The goal is a minimum direct gap of 3.30 eV for Si3Ge3N8 (P-6), within 0.03 eV. The setting varied is the biaxial strain in the (0001) plane. Calculations use PBEsol in VASP. The available settings are limited to -1.6, -0.8, 0, +0.8 and +1.6 %.

The starting setting is 0 %. The calculated value there is 3.19 eV.

The target is higher than this result. A second point is needed to find the direction. At -1.6 %, the value is 3.41 eV.

The last two results define a straight line. This line meets the target at about -0.80 %. The next run uses the nearest setting, -0.8 %, and gives 3.32 eV.

This value lies within the tolerance. The search is complete after three runs.